Using r2SCAN in GPAW 26.7.0, I look for the pressure at which the lattice parameter a of Ta (bcc) equals 3.2800 Å, within 0.0020 Å. For this exercise, runs are possible at 0, 2, 4, 6 and 8 GPa only.

I start at 0 GPa and get 3.3124 Å.

The current result is too high. I use the fact that pressure usually shortens the lattice parameters to choose the side, and run 2 GPa. The result is 3.3016 Å.

By a straight line through the two most recent points, the target lies at about 6.0 GPa. At 6 GPa, the closest setting I can use, I get 3.2813 Å.

Close enough: the search finishes here, after three runs in total.